The biaxial strain in the (010) plane at which the density of Ag3Sn (Pmmn) comes to 9.62 g/cm³, within 0.02 g/cm³, is sought. Calculations were performed with PET-MAD-S 1.6 in UPET. No settings other than 0, +1.5, +3 and +4.5 % were considered in the calculations.

The first run, at 0 %, gives 9.73 g/cm³. The next run used +3 %, which gave 9.47 g/cm³. This setting was chosen on the side indicated by physics, since stretching a crystal usually lowers its density and the preceding value was too high. The target is estimated at about +1.3 % by a straight line through the two latest runs. The nearest setting that can be used is +1.5 %, and it gives 9.61 g/cm³. The deviation from the target is within the tolerance. The search was therefore closed.